In this example we ask which of 9 crystals of space group C2/m has a mean nearest-neighbour distance of 2.1778 Å, within 0.0300 Å. The mean nearest-neighbour distance is calculated for one candidate at a time, using PBEsol in VASP 6.6.1.

For every candidate the mean atomic mass is already known, as listed in the following table.

| candidate | mean atomic mass (u) |
|---|---|
| Li3ZnCo2O6 | 25.00 |
| Pt6SiGe3 | 141.65 |
| Ca2CdC3N6 | 26.05 |
| W3Mo5 | 128.91 |
| SiGe | 50.36 |
| Ni2Pt3Ru | 133.95 |
| ZrNbO4 | 41.35 |
| ZrTaN2 | 75.05 |
| Ta2Nb5N7 | 66.03 |

To choose among the candidates, we can draw on earlier results for crystals of space group C2/m. In these, crystals with a higher mean atomic mass mostly have a larger mean nearest-neighbour distance.

The first candidate is W3Mo5, with a calculated mean nearest-neighbour distance of 2.7163 Å. This is too high, so we next choose a crystal with a lower mean atomic mass: Ta2Nb5N7, whose mean atomic mass is 66.03 u. It gives 2.1648 Å. This crystal therefore meets the target of 2.1778 Å, and the search is complete. It took two runs.